## Searching crystals of three elements for a target maximum zone-centre phonon frequency without LO shift

This search asks which of 11 crystals of three elements has a maximum zone-centre phonon frequency without LO shift of 508.5 cm⁻¹, within 30.0 cm⁻¹. We calculate the maximum zone-centre phonon frequency without LO shift with MACE-MPA-0 in MACE, one candidate at a time. Earlier calculations supply these values of the bulk modulus for the candidates:

```
candidate  structure  bulk modulus (GPa)
V3WC4          Pm-3m                 360
La2Zn3Pt3       Amm2                  76
NbAlMo          P3m1                 190
Fe3WSb4         P2/m                 104
Al4Ni3Pt        Cmmm                 178
Sc3HfN4        Pm-3m                 223
Si7GeC8          R3m                 210
MnCoRh6        P-6m2                 214
NbAlO4        Pmn2_1                 122
ZrSn3S8         R-3m                  37
La2GaCu       P4/mmm                  48
```

This trend holds for crystals of three elements in earlier results: as the bulk modulus gets higher, the maximum zone-centre phonon frequency without LO shift mostly gets higher. It guides which candidate comes next.

The search begins with La2Zn3Pt3, which gives 156.1 cm⁻¹. Too low, so we choose Al4Ni3Pt, whose bulk modulus is higher at 178 GPa. Its result is 354.5 cm⁻¹. A linear estimate through the last two results gives a bulk modulus of about 257 GPa for the target. Sc3HfN4, at 223 GPa, comes closest among those left and yields 502.8 cm⁻¹. This is the crystal the search looks for, so the search stops.